Among 10 crystals of space group C2/m, we want one whose formation energy comes to −0.47 eV/atom, within 0.08 eV/atom. Calculations run one candidate at a time with r2SCAN in VASP. We already have the volume per atom for all candidates from earlier calculations. Here they are:

| candidate | volume per atom (Å³) |
|---|---|
| HfTaRu2O8 | 11.43 |
| Co2NiIrSi8 | 13.24 |
| Sn4Te3Se | 30.97 |
| Sc2AlGa2N5 | 10.09 |
| YGaO3 | 12.50 |
| ZrTiSe4 | 25.27 |
| Sc3In2N5 | 11.97 |
| Hf4CdPt | 20.26 |
| Y3Sc4N7 | 12.85 |
| Cu2As2O7 | 12.33 |

For crystals of space group C2/m, earlier calculations suggest that the volume per atom and the formation energy tend to rise together: a larger volume per atom mostly means a higher formation energy. That guides which candidate to try.

1. The first candidate is Cu2As2O7, and its formation energy comes out as −1.12 eV/atom.
2. That is too low, so a crystal with a larger volume per atom is next: Hf4CdPt, whose volume per atom is 20.26 Å³. It gives −0.43 eV/atom.

With that, the crystal we were after is found, after two runs.